## Band gap of Pb2SeS (single layer) as a function of share of Se replaced by Te

This section determines the share of Se replaced by Te at which the band gap of Pb2SeS (single layer) reaches 1.209 eV, within 0.010 eV. The question is answered by calculations with PBEsol in PySCF. The atomic positions and cell shapes were taken from earlier relaxations carried out with r2SCAN. Calculations can be performed only at the following settings: 0, 25, 50, 75 and 100 %.

The first run, at 25 %, gives 1.332 eV.

As the value is too high and the direction of change is not yet known, a second run at 75 % is performed, with a result of 1.203 eV. The value falls within the accepted tolerance, which brings the search to an end after two runs.